The thickness of a film with (11-20) faces at which Mg4Se3S (P-6m2) reaches the wanted minimum direct gap

I looked for the thickness of a film with (11-20) faces at which Mg4Se3S (P-6m2) has a minimum direct gap of 3.208 eV, within 0.020 eV. The runs used r2SCAN in VASP. The calculations can only be done at 4.5, 6.7, 8.9 and 11.1 Å, so those are the values to pick from.

At 8.9 Å, the result was 2.898 eV.

That is too low. One run doesn't tell which way to go, so I ran a second one at 11.1 Å. It gave 2.837 eV.

That went the wrong way. So I tried 4.5 Å, on the other side. It gave 3.211 eV.

This lies within the tolerance of the target. The search took three runs.